Share of S replaced by Te needed to reach a target density for MgAg2GeS4 (Ama2)

For MgAg2GeS4 (Ama2), runs with PBEsol in VASP search for the share of S replaced by Te that brings the density to 5.411 g/cm³, within 0.030 g/cm³. Runs are possible only at 0, 25, 62.5, 87.5 and 100 %.

First run: 100 %, giving 5.498 g/cm³. Starting from an extreme setting gave a value that was too high. That leaves settings on one side only, and 62.5 % comes next, with a result of 5.184 g/cm³.

Drawing a straight line through the last two points puts the target near 90 %, so 87.5 % comes next and gives 5.429 g/cm³. This falls within the tolerance, so the search for 5.411 g/cm³ ends with three runs.